# Target minimum direct gap of SiGe3O8 (P2) by varying the strain along [100] under uniaxial stress

We searched for the strain along [100] under uniaxial stress that brings the minimum direct gap of SiGe3O8 (P2) to 3.75 eV within 0.03 eV, using HSE06@PBE in GPAW 26.7.0. All crystal structures had been relaxed with PBE before these calculations. The calculations are limited to 0, +1.5, +3 and +4.5 %.

At 0 %, the starting value is 3.90 eV. With the first run at an extreme setting and its value too high, the search can only continue to one side. +1.5 % gives 3.88 eV.

The step helped but fell short. A run further on, at +3 %, gives 3.82 eV. A linear estimate from the last two runs puts the target at about +4.7 %, so we run the closest setting, +4.5 %, and get 3.67 eV. The target of 3.75 eV falls between the results for +3 % and +4.5 %, two adjacent settings, and neither result is within tolerance. So no setting fits. The closest is +3 % (3.82 eV), and a straight line between the two meets the target at roughly +3.7 %.